We look for the biaxial strain in the (010) plane that brings the volume per atom of WMo (Ama2) to 16.32 Å³ within 0.03 Å³, calculating with PET-OMAD-S in UPET. The possible settings for a run are limited to 0, +1.2, +2.4 and +3.6 %, so the answer has to be found among these values.

Run 1 is made at 0 %. It gives 15.75 Å³. Because stretching a crystal usually gives it more volume, a result that is too low tells us which side to search next. The protocol takes +2.4 % and obtains 16.13 Å³. A straight line through the last two runs reaches the target at about +3.6 %. The nearest available setting is +3.6 %, which gives 16.33 Å³. This value satisfies the tolerance, so the protocol stops at this point.